The task is to find which of 15 crystals of space group R-3m has a mean nearest-neighbour distance of 2.6916 Å, within 0.0200 Å. We calculate the mean nearest-neighbour distance one candidate at a time with r2SCAN in VASP. We have the mean atomic mass for all candidates in advance, as listed here.

```
candidate   mean atomic mass (u)
CdPbSe2                    119.4
CoRh                        80.9
Al6O                        25.4
Hf2Ti3C5                    56.1
Rh                         102.9
BaPbF4                      70.1
In4Br7                      92.6
Ge2SeS                      64.1
Sc2Al2InN5                  32.9
Y2ScGaN4                    43.6
MgZrN2                      35.9
NiPtSi4                     61.0
Zn6Bi3As                   109.4
BaZrN2                      64.1
Ga4I7                      106.1
```

Earlier results show a trend within crystals of space group R-3m. A higher mean atomic mass mostly comes with a larger mean nearest-neighbour distance, which points to the next candidate.

We start with CoRh, which gives 2.6000 Å. Too low. The next choice is Rh, with a higher mean atomic mass of 102.9 u, and it returns 2.6814 Å. That value meets the target, which identifies this crystal and ends the search.